**Searching films with (10-10) faces for a chosen density of states near the Fermi level**

The search is for one of 11 films with (10-10) faces with a density of states near the Fermi level of 0.845 states/eV per atom, give or take 0.040 states/eV per atom. Each candidate is calculated in turn with LDA in the unnamed code. We can start from earlier results, which give the following values of mean nearest-neighbour distance for the candidates.

\begin{tabular}{lrrr}
\hline
candidate & crystal structure & film & mean nearest-neighbour distance (Å) \\
\hline
NbSiC2(10-10) & P6\_3mc & 8.2 Å & 1.89 \\
MnNiS2(10-10) & R-3m & 3.8 Å & 2.11 \\
Cd3NiO4(10-10) & – & 12 Å, Ni at the surface & 2.02 \\
GeSn(10-10) & NiAs type & 10.1 Å & 2.77 \\
Nb2CN(10-10) & R-3m & 5.4 Å & 2.01 \\
Ta3Nb2N5(10-10) & – & 7 Å, Nb at the surface & 2.06 \\
TaGeC2(10-10) & P6\_3mc & 11.3 Å & 1.97 \\
YTaC2(10-10) & R-3m & 4.7 Å & 2.11 \\
TiFe2(10-10) & P6\_3/mmc & 11.9 Å & 2.38 \\
BaMg2(10-10) & P6\_3/mmc & 16.8 Å & 3.27 \\
Ti(10-10) & – & 13 Å, Ti at the surface & 2.63 \\
\hline
\end{tabular}

Among films with (10-10) faces, a larger mean nearest-neighbour distance has mostly gone together with a higher density of states near the Fermi level in earlier results. That helps decide which candidate to try.

The search begins with NbSiC2(10-10), giving 0.298 states/eV per atom. The value lies below the target. A crystal with a larger mean nearest-neighbour distance should help, so Ti(10-10) (2.63 Å) is next, giving 1.277 states/eV per atom. Drawing a straight line through the last two points suggests a mean nearest-neighbour distance of roughly 2.30 Å. The nearest remaining candidate is TiFe2(10-10) (2.38 Å), which gives 1.294 states/eV per atom. Contrary to the rule of thumb, TiFe2(10-10) takes us further from the target. The mean nearest-neighbour distance is clearly not the whole story, but the search continues. A smaller mean nearest-neighbour distance is needed, and TaGeC2(10-10) (1.97 Å) is calculated next, returning 0.310 states/eV per atom. Since the value falls short, we look for a larger mean nearest-neighbour distance and choose YTaC2(10-10), with 2.11 Å. Its result is 0.848 states/eV per atom. This is the crystal we were looking for.